Calculations with UPET at the PET-OMat-S level are used to find the share of Si replaced by Ge at which Mg2Si (antifluorite) has a longitudinal speed of sound of 7.39 km/s ± 0.10 km/s. No runs are provided outside the set 0, 25, 50, 75 and 100 %.

The first run, at 50 %, gives 6.82 km/s. Since the result falls short of the target and one run cannot show the trend, 100 % is tried next. Result: 5.73 km/s. Fitting a straight line to the last two results puts the target near 24 %. The run at 25 %, the closest available setting, gives 7.35 km/s. This is within the tolerance, and the search ends.